In this example, the question is which of 11 films with (100) faces that contain tungsten has a surface energy of 3.3 J/m², within 0.1 J/m². We calculate the surface energy for one candidate at a time, using PET-OMat-S in UPET.

Before we start, let's look at the mean nearest-neighbour distance of each candidate, as found in earlier calculations.

\begin{tabular}{lrrr}
\hline
candidate & crystal structure & film & mean nearest-neighbour distance (Å) \\
\hline
Ni2WMo2(100) & C2/m & 7.9 Å & 2.56 \\
W2Mo(100) & C2/m & 9.5 Å & 2.66 \\
TaW2Si6(100) & C2/m & 4.0 Å & 2.46 \\
WMo8(100) & I4/mmm & 9.4 Å & 2.64 \\
NbW(100) & Cmmm & 9.6 Å & 2.72 \\
CoWSi(100) & Pnma & 12.0 Å & 2.34 \\
IrWO4(100) & Cmmm & 9.8 Å & 1.99 \\
TaWN2(100) & Imm2 & 5.8 Å & 2.09 \\
Zr2WSi2(100) & P4/mbm & 10.0 Å & 2.57 \\
WSiGe(100) & I4mm & 8.1 Å & 2.60 \\
TaW(100) & Cmmm & 11.2 Å & 2.73 \\
\hline
\end{tabular}

What do earlier results for films with (100) faces that contain tungsten tell us? Mostly, a larger mean nearest-neighbour distance goes together with a higher surface energy, and we will let this guide the choice. Starting with WSiGe(100), the calculation yields 2.2 J/m². Because the result is too low, we choose TaW(100), whose mean nearest-neighbour distance of 2.73 Å is larger. Its result is 3.3 J/m². Here we have found the crystal we wanted, after two runs.